Aim: to find which of 17 crystals that contain tin has a volume per atom of 26.76 Å³, within 0.60 Å³. The volume per atom is calculated with PBEsol in VASP 6.6.1, one candidate at a time.

Already available for all candidates is the mean atomic mass, tabulated below.

```
candidate    structure  mean atomic mass (u)
GeSnH6          P4/mmm                  24.7
SnO               Cmce                  67.4
Sn3O            P6_322                  93.0
Ti2Sn         P6_3/mmc                  71.5
SnTe         CsCl type                 123.2
SnO2          I4_1/amd                  50.2
Cu2ZnSnS4          I-4                  54.9
Mn3Sn2Cl        P6/mmm                  72.9
SnSe2           rutile                  92.2
SnO2                Cm                  50.2
GeSnH6              P1                  24.7
Ca3SnO           Pm-3m                  51.0
YSn3             Fm-3m                 111.3
GeSnH6             R-3                  24.7
Cs8TiSn7I24         P1                 124.7
SnO2              Pnnm                  50.2
HfCuSn          P6_3mc                 120.2
```

Earlier work on crystals that contain tin shows that a higher mean atomic mass is mostly found together with a larger volume per atom, and this is used to direct the search.

1. The calculation of SnO, as first candidate, yields 16.99 Å³.
2. Since the value lies below the target, YSn3 is chosen for its higher mean atomic mass of 111.3 u. Its result is 26.85 Å³.

The search stops at YSn3, whose result of 26.85 Å³ meets the target. Total: two runs.